# Search over thickness of a film with (110) faces for a given minimum direct gap of GaCuSe2 (I-42d)

For GaCuSe2 (I-42d), the minimum direct gap depends on the thickness of a film with (110) faces. Runs with PBE in VASP find the thickness of a film with (110) faces that gives 1.82 eV, within 0.05 eV. Runs are possible only at 4, 6, 8 and 10 Å.

First run at 8 Å. Result: 0.99 eV. The value is too low. One run does not show the direction. A second run at 10 Å gives 0.90 eV. The value moved away from the target. So the next run goes the other way, to 4 Å. It gives 1.82 eV. This is close enough. The search stops.